We have 14 crystals that contain yttrium and want the one with a maximum zone-centre phonon frequency without LO shift of 295.1 cm⁻¹, allowing 20.0 cm⁻¹. The maximum zone-centre phonon frequency without LO shift is calculated with PBEsol in VASP 6.6.1 for one candidate at a time. For each candidate, the bulk modulus is known from earlier calculations, as shown in the table.

| candidate | bulk modulus (GPa) |
|---|---|
| YScAs2 (P4/mmm) | 86.0 |
| LuYCuOs (F-43m) | 118.7 |
| YCuTeO (Pmm2) | 79.2 |
| Y3PbC (Pm-3m) | 84.9 |
| Y2AlInN4 (P3m1) | 129.3 |
| Y5GaN6 (P-6m2) | 136.6 |
| RbYS2 (R-3m) | 46.5 |
| Y2CoAgBi2 (R3m) | 79.5 |
| Y3Mg2Sn (P-3m1) | 54.0 |
| Y2ScInN4 (P2/m) | 179.7 |
| YZnAgP2 (P3m1) | 94.7 |
| YGa2N3 (Immm) | 189.7 |
| LaYAl2O6 (Fm-3m) | 212.3 |
| YNbSN2 (P-6m2) | 160.6 |

To choose the next candidate, we use a trend seen in earlier results for crystals that contain yttrium: those with a higher bulk modulus mostly have a higher maximum zone-centre phonon frequency without LO shift.

First we calculate Y2CoAgBi2 and obtain 189.6 cm⁻¹.

Since we are below the target, we move to a higher bulk modulus and try YZnAgP2, with a bulk modulus of 94.7 GPa. This gives 303.4 cm⁻¹.

The calculation for YZnAgP2 gives 303.4 cm⁻¹, which meets the target. We needed two runs.